This search looks for the biaxial strain in the (001) plane that brings the mean nearest-neighbour distance of Mg3Sb2P4 (P-43m) to 2.6434 Å within 0.0010 Å, using VASP with PBEsol. Only the following settings are available for runs: 0, +1.2, +2.4 and +3.6 %.

The first run, at 0 %, gives 2.6363 Å. So far the value is too low, and stretching a crystal usually moves its atoms apart. That points to +2.4 % as the next setting, and it gives 2.6503 Å. Going by a straight line through the two latest results, the target should be at roughly +1.2 %. So we take +1.2 %, the nearest available, and obtain 2.6427 Å. The result of 2.6427 Å at +1.2 % is within tolerance, and the search ends here after three runs.